### Search over biaxial strain in the (010) plane for a target in-plane stress of Cd3TeO6 (P2_1/c)

At which biaxial strain in the (010) plane does the in-plane stress of Cd3TeO6 (P2_1/c) come to 5.85 GPa? The tolerance is 0.60 GPa. Runs are done with PET-MAD-S 1.6 in UPET. The available settings are -3, -1.5, +1.5 and +3 %. No others can be run.

The first run is at -3 %. It gives -6.75 GPa. More stretching needs more tensile stress. The value so far is too low. So -1.5 % is tried next. It gives -3.24 GPa. The last two points on a straight line give about +2.4 % for the target. The run goes to +3 %, the nearest option, and gives 5.55 GPa. This is within the tolerance. The search ends here.